**Determination of the pressure at which NaBiS2 (P4/mmm) attains a specified volume per atom**

The aim is to find the pressure at which NaBiS2 (P4/mmm) has a volume per atom of 21.82 Å³, to within 0.06 Å³. Calculations were performed with r2SCAN using VASP. The search is restricted to the computed settings, namely 0, 1, 2, 3 and 4 GPa.

The run at 0 GPa, the first of the series, gives 22.79 Å³. As pressure lowers the volume per atom, and the value obtained so far was too high, the search continued with 2 GPa. The result was 22.11 Å³. On a straight line through the last two results, the target lies at approximately 2.9 GPa. At 3 GPa, the closest available setting, the value is 21.81 Å³. This value lies within the tolerance of the target, and the search stops after three runs.

For reference, every run described above is collected in the table below, in chronological order.

```
pressure (GPa)  volume per atom (Å³)
0                              22.79
2                              22.11
3                              21.81
```